### Search among crystals that contain aluminium by minimum direct gap

Sought is the one among 11 crystals that contain aluminium whose minimum direct gap equals 1.069 eV within 0.100 eV. Each candidate is calculated in turn with PBE+D3(BJ) using CP2K 2026.2. With LDA, the crystal structures had been relaxed prior to the calculations reported here. For each candidate, the table gives the known mean atomic mass.

| candidate | mean atomic mass (u) |
|---|---|
| AlIn3As3P (R3m) | 78 |
| Al3GaSbAs3 (Cm) | 62 |
| Ga3AlAs4 (Cm) | 67 |
| Al5GaN6 (P31m) | 24 |
| Al2In2As3P (R3m) | 67 |
| Al4C3 (R-3m) | 21 |
| GaAlAs2 (Cm) | 62 |
| La2AlGaO6 (R-3) | 47 |
| LaAlO3 (R-3c) | 43 |
| AlN (zinc blende) | 20 |
| Al2GaInN4 (P-42m) | 37 |

For crystals that contain aluminium, earlier results point to a trend: a higher mean atomic mass mostly comes with a smaller minimum direct gap. The choice of candidates follows it.

Starting with Al5GaN6, the calculation gives 4.031 eV. This is too high, so a crystal with a higher mean atomic mass comes next: Al3GaSbAs3, whose mean atomic mass is 62 u. It gives 1.096 eV. With this crystal found, the search is complete after two runs.